Adjusting the pressure to obtain a chosen lattice parameter a for SiH9C3Cl (P2_1/m)

The question addressed by these HSE06+D3 calculations in VASP 6.6.1 is at which pressure the lattice parameter a of SiH9C3Cl (P2_1/m) equals 5.4733 Å, within a tolerance of 0.0400 Å. Only the settings 0, 2, 4 and 8 GPa were available for the runs.

We start at 0 GPa, where the calculation yields 6.2654 Å. At this point the result is too high. It is known that pressure usually shortens the lattice parameters. This points the search toward 4 GPa, where the value is 5.7234 Å. The direction was correct, but the step fell short. Continuing to 8 GPa gives 5.4975 Å. Since this falls within the tolerance, the search is finished.